Among 9 crystals of four elements, one with a maximum zone-centre phonon frequency without LO shift of 773 cm⁻¹ is sought, within 20 cm⁻¹. The maximum zone-centre phonon frequency without LO shift comes from LDA runs in VASP, one candidate after the other.

The table lists the bulk modulus of each candidate, taken from earlier calculations.

\begin{tabular}{lrr}
\hline
candidate & structure & bulk modulus (GPa) \\
\hline
AlIn4As2P3 & R3m & 69.0 \\
GaInCu2O4 & P2/m & 162.7 \\
BaSn2PbO6 & P4/mmm & 170.6 \\
La2ScAlO6 & P4/mmm & 200.7 \\
Sr2ZrPbO6 & P4/mmm & 158.4 \\
Zn3Hg2Te4Se & Imm2 & 54.4 \\
Al3GaSbAs3 & Cm & 69.6 \\
Ga3SbAsP & P3m1 & 70.3 \\
CrWMo2N4 & P-3m1 & 406.4 \\
\hline
\end{tabular}

In earlier results for crystals of four elements, bulk modulus and maximum zone-centre phonon frequency without LO shift mostly rise together. A candidate with a higher bulk modulus is therefore expected to have a higher maximum zone-centre phonon frequency without LO shift.

Starting with GaInCu2O4 gives 706 cm⁻¹. That is too low, so the next candidate has a higher bulk modulus: La2ScAlO6, at 200.7 GPa. It gives 778 cm⁻¹. That matches 773 cm⁻¹ within the tolerance. The search stops after two runs.